Finding a crystal with a given maximum zone-centre phonon frequency without LO shift among crystals of three elements

The search ran over 14 crystals of three elements, looking for a maximum zone-centre phonon frequency without LO shift of 124.4 cm⁻¹ within 20.0 cm⁻¹. Candidates were calculated one after another with PET-OMat-S in UPET. What we knew going in was the mean atomic mass of each candidate, shown below.

| candidate | structure | mean atomic mass (u) |
|---|---|---|
| Sc4In3N7 | Cm | 44.5 |
| SiGe2Pb | P-4m2 | 95.1 |
| AlCu2Mo | P4/mmm | 62.5 |
| CaGeP2 | P3m1 | 43.7 |
| Fe3Co2Pt | Cmmm | 80.1 |
| PdPtTe2 | P-3m1 | 139.2 |
| NiRu3Si8 | R-3m | 48.9 |
| TiSi3C4 | P-4m2 | 22.5 |
| FeAgP | P-62m | 64.9 |
| Mn2AlBi | Pmn2_1 | 86.5 |
| HgPbTe2 | R3m | 165.7 |
| Co3PdSi8 | C2/m | 42.3 |
| TiCr3N4 | Pm-3m | 32.5 |
| MgCu5S6 | Cm | 44.5 |

Earlier results for crystals of three elements showed that those with a higher mean atomic mass mostly had a lower maximum zone-centre phonon frequency without LO shift. We used that to guide the choice. Our first calculation was for MgCu5S6 and gave a maximum zone-centre phonon frequency without LO shift of 349.4 cm⁻¹. That was too high, so the next crystal had a higher mean atomic mass. It was SiGe2Pb, with 95.1 u, and it gave 330.6 cm⁻¹. With the result above the target, we chose PdPtTe2, which had a higher mean atomic mass at 139.2 u, and got 152.6 cm⁻¹. The value was too high. Next came HgPbTe2, a crystal with a higher mean atomic mass (165.7 u), and it gave 118.9 cm⁻¹. That matched the target of 124.4 cm⁻¹, and the search ended after four runs.